Using r2SCAN in VASP, I looked for the pressure that brings the mean nearest-neighbour distance of In2Ag2Au (Aea2) to 2.7422 Å, to within 0.0040 Å. Keep in mind that we can run it at 0, 2, 4 and 8 GPa, and at no other setting.

The first run was at 0 GPa, with a result of 2.7862 Å.

Up to now the value is too high. It is known that pressure usually brings the atoms closer together. Following that, the search moves on to 2 GPa, where the result is 2.7618 Å.

Drawing a straight line through the last two results puts the target at roughly 3.6 GPa. The closest setting I could use was 4 GPa, and it gave 2.7407 Å.

This result is close enough to 2.7422 Å, so no further runs are needed. The search took three runs in total.